The candidates are 11 crystals that contain silicon. The goal is a minimum direct gap of 3.7 eV, within 0.2 eV. We calculate the minimum direct gap of one candidate after another, with HSEsol in the unnamed plane-wave code. Relaxation of the structures was done earlier, with PBE. The candidates and their known mean atomic mass are listed here.

\begin{tabular}{lrr}
\hline
candidate & structure & mean atomic mass (u) \\
\hline
Zr2HfSiO8 & Cmm2 & 43.08 \\
HfSi2SnO8 & Cmmm & 40.11 \\
Si5GeN8 & Pm & 23.22 \\
Ru2SiGe & P2\_1 & 75.71 \\
SiC & P6\_3mc & 20.05 \\
ZrSiC2 & P3m1 & 35.83 \\
SiC & wurtzite & 20.05 \\
Si2SnCO8 & Cmmm & 26.24 \\
SiGe & R-3m & 50.36 \\
SiGe5N8 & Pm & 35.95 \\
SiGe & zinc blende & 50.36 \\
\hline
\end{tabular}

We choose by mean atomic mass. For crystals that contain silicon, a higher mean atomic mass has mostly gone with a smaller minimum direct gap. We begin with Ru2SiGe and get 0.8 eV. Below the target. The next candidate, SiGe (R-3m), has a lower mean atomic mass of 50.36 u. It gives 1.0 eV. Too low. Next is Si5GeN8, whose mean atomic mass is lower (23.22 u). The result is 5.5 eV. The last two results give a straight line. The target lies at a mean atomic mass of about 34.08 u. Of the candidates left, ZrSiC2 is closest (35.83 u). It gives 1.3 eV. A straight line through the last two results puts the target at a mean atomic mass of about 28.62 u. Of those left, Si2SnCO8 comes nearest, with 26.24 u. It gives 3.6 eV. This is the crystal we were looking for.